Finding a target surface energy among films with (100) faces that contain tin

The question was which of 10 films with (100) faces that contain tin comes to a surface energy of 0.92 J/m², within 0.03 J/m². I calculated the surface energy one candidate at a time with PBEsol in VASP. For each candidate, the mean nearest-neighbour distance is known from earlier calculations. Here they are:

```
candidate,crystal structure,film,mean nearest-neighbour distance (Å)
LiSnSb(100),Cmc2_1,6.4 Å,2.855
Sr2TiSnO6(100),I4/m,11.2 Å,2.046
SnPb2TeSe2(100),Immm,4.3 Å,2.833
GeSnO4(100),Pmn2_1,4.6 Å,1.816
Ag2PdSn(100),Pmmn,4.7 Å,2.701
Si4SnC(100),Imm2,3.6 Å,2.094
TiSnO4(100),I-4m2,5.8 Å,1.917
Cu2AgAuSn2(100),I4mm,8.2 Å,2.620
Sn(100),I4/mmm,9.9 Å,3.184
CrSnO4(100),Cmmm,9.8 Å,1.900
```

Among films with (100) faces that contain tin, a larger mean nearest-neighbour distance has mostly gone with a lower surface energy in earlier results, which helped decide which candidate to try.

The search began with Sr2TiSnO6(100), at 1.13 J/m².

Being too high, the result pointed to a crystal with a larger mean nearest-neighbour distance. That was Cu2AgAuSn2(100), at 2.620 Å, with a result of 0.93 J/m².

This is therefore the crystal the search was meant to find, reached after two runs.